This section determines the pressure at which AuBiCl4 (Cmmm) attains a lattice parameter a of 8.6738 Å, with a tolerance of 0.0090 Å. All runs use r2SCAN+D3(BJ) in the unnamed code. The settings open to calculation are 0, 1.5, 3 and 6 GPa.

The search starts at 0 GPa, where the value is 8.7826 Å.

The value so far is too high. It is known that pressure usually shortens the lattice parameters. The next setting is therefore 1.5 GPa, on the side this points to. It gives 8.7253 Å.

A straight line through the last two runs reaches the target at about 2.8 GPa. The nearest available setting is 3 GPa, and it gives 8.6770 Å.

With 8.6770 Å, the run at 3 GPa satisfies the target of 8.6738 Å.

The runs discussed so far are summarised in the table below, in the sequence in which they were performed.

| pressure (GPa) | a (Å) |
|---|---|
| 0 | 8.7826 |
| 1.5 | 8.7253 |
| 3 | 8.6770 |